For Al2Ga3InN6 (P3m1), I'm looking for the biaxial strain in the (0001) plane that gives an in-plane stress of 7.76 GPa ± 0.90 GPa, using PBE in VASP. For this check, the available settings are -2.4, -1.2, +1.2 and +2.4 %, so the answer has to come from one of those.

Starting point −1.2 %, result −4.57 GPa. The value so far is too low. Since more stretching needs more tensile stress, the next run goes to +2.4 %, which gives 7.89 GPa. That meets the target of 7.76 GPa: +2.4 % gives 7.89 GPa, after two runs in total.